# Determination of the biaxial strain in the (0001) plane that yields a prescribed volume per atom in AlN (wurtzite)

The biaxial strain in the (0001) plane at which the volume per atom of AlN (wurtzite) reaches 11.084 Å³, within 0.030 Å³, is sought here by calculations with PBEsol in Quantum ESPRESSO. The settings considered here are restricted to 0, +1.5, +3 and +4.5 %.

The first run, at 0 %, yields 10.479 Å³. It is known that stretching a crystal usually gives it more volume. With the current value too low, the calculation was therefore repeated at +1.5 %, which yielded 10.695 Å³. A linear estimate from the last two runs places the target near +4.2 %. The closest setting available is +4.5 %, and it yields 11.076 Å³. The required setting is +4.5 %, for which 11.076 Å³ is found.